**Setting the band gap of HfTiSn2O6 (Amm2) by strain along [001] under uniaxial stress**

For HfTiSn2O6 (Amm2), I searched for the strain along [001] under uniaxial stress that gives a band gap of 2.329 eV, within 0.005 eV. The runs used LAK in VASP 6.6.1. The structures were not relaxed with the method used here. That step was done with PBEsol. I can only run it at -2.4, -1.2, 0, +1.2 and +2.4 %.

Starting at 0 %, I got 2.305 eV.

The result falls short of the target. One run can't tell me which way to move, so I tried +2.4 % as well. It came out at 2.365 eV.

Drawing a straight line through the last two points puts the target near +1.0 %. The nearest setting I can use is +1.2 %. It gives 2.332 eV.

That is close enough to the target of 2.329 eV, and I stopped there.

This table gives each run in the order I made it.

```
strain (%),band gap (eV)
0,2.305
2.4,2.365
1.2,2.332
```